The task is to identify, among 12 crystals of space group C2/m, one with a band gap of 4.2 eV within 0.2 eV. Calculations with PBE in CP2K are carried out for one candidate at a time. Earlier calculations give the following values of the mean nearest-neighbour distance for the candidates.

| candidate | mean nearest-neighbour distance (Å) |
|---|---|
| Bi4TeSeO4 | 2.5671 |
| K2LaYTe4 | 3.2491 |
| Lu2Pb2O7 | 2.0964 |
| Ti4AlN5 | 2.0673 |
| YGaO3 | 2.0269 |
| HgPtSe2 | 2.4950 |
| Cd2SeSO8 | 1.7124 |
| GeSnTe2 | 3.0681 |
| TaNb4C5 | 2.2199 |
| ZrO2 | 2.0196 |
| NaLiCO3 | 1.5959 |
| YGaInP3 | 2.6870 |

Among crystals of space group C2/m, earlier results indicate that a larger mean nearest-neighbour distance mostly goes with a smaller band gap. The selection of candidates is guided accordingly.

The search started from Cd2SeSO8, for which the calculated band gap is 1.8 eV. The result lies below the target. Accordingly, NaLiCO3 was selected, whose mean nearest-neighbour distance of 1.5959 Å is smaller. Its calculation yielded 4.2 eV. As this agrees with the target of 4.2 eV, the crystal in question is the one sought, found after two runs.